The density of Nb2SiC (Pmmn) is to reach 6.845 g/cm³, within 0.030 g/cm³, by a suitable choice of pressure. Calculations with PBE in VASP 6.6.1 find it. The available settings are limited to 0, 4, 8, 12 and 16 GPa.

At 16 GPa, the first run gives 7.077 g/cm³. Because pressure raises the density, a result that is too high calls for 8 GPa next. It gives 6.839 g/cm³. The result meets the target 6.845 g/cm³ within the tolerance, so no further run is needed.